The task was to find a crystal with an electron affinity of 3.939 eV, within 0.050 eV, among 12 single layers. Calculations used rSCAN in GPAW, one crystal after another. A prior relaxation with PBE supplied the crystal structures. Earlier calculations gave the band gap of each candidate. The table lists them.

```
candidate   band gap (eV)
NbIrS4               0.31
CaCdCl4              4.63
Sb2Se3               0.96
Sb2Te3               0.86
As2Se3               0.86
Bi3SbTe6             1.06
Bi2Se3               1.39
Ga3TeS2              2.05
CrMoGe2Te6           0.51
NbVS4                0.25
Ga6Te2Se3S           2.00
HfTeSe               0.17
```

For single layers, earlier data linked band gap and electron affinity. A larger band gap mostly came with a smaller electron affinity. That guided which candidate we tried.

1. The first candidate was CrMoGe2Te6. Its electron affinity came out as 4.830 eV.
2. The result was above the target. We chose Ga3TeS2, whose band gap was larger at 2.05 eV. It gave 3.937 eV.

This crystal met the target of 3.939 eV. The search ended.